## Which biaxial strain in the (0001) plane brings Si3N4 (P6_3/m) to the set density

The question is at which biaxial strain in the (0001) plane the density of Si3N4 (P6_3/m) comes to 3.172 g/cm³, within 0.008 g/cm³. It is settled by PBEsol calculations run in VASP. The settings open to us are limited to -1.6, -0.8, 0, +0.8 and +1.6 %.

Run one is at +1.6 % and gives 3.097 g/cm³.
Current result too low, and stretching a crystal usually lowers its density, so the search moves to +0.8 %. Result: 3.137 g/cm³.
A straight line through the last two runs reaches the target at about +0.10 %. The nearest available setting is 0 %, which gives 3.177 g/cm³.
Close enough to 3.172 g/cm³, and the search stops here.

Full run list, in order:

```
strain (%)	density (g/cm³)
1.6	3.097
0.8	3.137
0	3.177
```